### Matching a wanted effective electron mass within crystals of four elements

I searched 9 crystals of four elements for an effective electron mass of 0.28 mₑ, allowing 0.03 mₑ either way, calculating one candidate at a time with r2SCAN in VASP 6.6.1. The structures used here had already been relaxed with PBEsol. Each candidate's band gap is known from earlier calculations and is given in the following table.

```
candidate  structure  band gap (eV)
K4AgAuP2          Cm            1.3
AlGa3B2N6         Cm            3.3
Cs2CuBiF6      Fm-3m            1.4
Al3Ga2BN6         Cm            3.6
Hf2ZnGeO6         R3            2.6
ZrHfTi2O8      I-4m2            4.0
ScAl2InN4        R3m            2.0
Y2GaBN4           Pm            2.1
AlGaSbAs         R3m            0.8
```

Earlier results show that, among crystals of four elements, a larger band gap mostly goes with a larger effective electron mass. This guided which candidate I tried next.

1. The search began with Cs2CuBiF6, which gave an effective electron mass of 0.87 mₑ.
2. Since the result was too high, the next candidate needed a smaller band gap. I chose AlGaSbAs, with 0.8 eV, and got 0.22 mₑ.
3. To bring the value up, I turned to a crystal with a larger band gap. That was K4AgAuP2, at 1.3 eV, which gave 0.32 mₑ.

The search ended with no crystal found. From the rule I followed and the values collected so far, I expected the band gap of the wanted crystal to fall between 0.8 eV and 1.3 eV. No candidate left untried has a band gap in that interval. Of the crystals I did compute, K4AgAuP2 came closest, with 0.32 mₑ.